**Control of band gap in LiBr (NiAs type) by biaxial strain in the (10-10) plane**

We determine, with PBE calculations in Quantum ESPRESSO 7.5, the biaxial strain in the (10-10) plane that brings the band gap of LiBr (NiAs type) to 5.03 eV within 0.01 eV. Calculations are available only at -3, -2, -1 and 0 %.

The search begins at −2 %, with a result of 4.99 eV. This lies below the target, and the direction is not yet known. The second run, at −1 %, gives 4.94 eV. Drawing a straight line through the last two results gives about −2.8 % for the target. We use −3 %, the nearest available setting, and obtain 5.03 eV. The target value 5.03 eV is reached within the tolerance, which ends the search.